The goal is a minimum optical phonon frequency of 57 cm⁻¹, within 6 cm⁻¹, and the candidates are 11 crystals that contain aluminium. Calculations with LDA in SIESTA are done for one candidate at a time. Earlier calculations give the volume per atom of each candidate, as listed below.

<table>
<tr><th>candidate</th><th>volume per atom (Å³)</th></tr>
<tr><td>GaAlSb2 (P3m1)</td><td>28.48</td></tr>
<tr><td>Al4TeSe2S (R3m)</td><td>24.75</td></tr>
<tr><td>AlAg3 (Fm-3m)</td><td>15.70</td></tr>
<tr><td>Al6Co2Ni (P-3m1)</td><td>14.34</td></tr>
<tr><td>TiAlRu2 (Heusler)</td><td>13.42</td></tr>
<tr><td>NbAlRu2 (Heusler)</td><td>14.18</td></tr>
<tr><td>LiAl2AgSe4 (I-4)</td><td>23.01</td></tr>
<tr><td>Al2CoRh (Heusler)</td><td>11.98</td></tr>
<tr><td>AlCuIr (half-Heusler)</td><td>14.57</td></tr>
<tr><td>TiAlIr2 (P4/mmm)</td><td>13.88</td></tr>
<tr><td>YAlO3 (R32)</td><td>11.06</td></tr>
</table>

For crystals that contain aluminium, earlier results indicate that the minimum optical phonon frequency is mostly lower where the volume per atom is larger. The choice of candidates follows this trend.

1. Starting with Al4TeSe2S, the calculated minimum optical phonon frequency is 22 cm⁻¹.
2. That is too low. A candidate with a smaller volume per atom is needed, so LiAl2AgSe4 (23.01 Å³) comes next and gives 43 cm⁻¹.
3. This is too low, so the next candidate has a smaller volume per atom: AlAg3, whose volume per atom is 15.70 Å³. It gives 129 cm⁻¹.

Summary of the search: no match was found. The volume per atom of the wanted crystal is expected to lie between 15.70 Å³ and 23.01 Å³, based on the values obtained so far and the selection rule. The untried candidates all fall outside this range. The closest computed value is 43 cm⁻¹, for LiAl2AgSe4.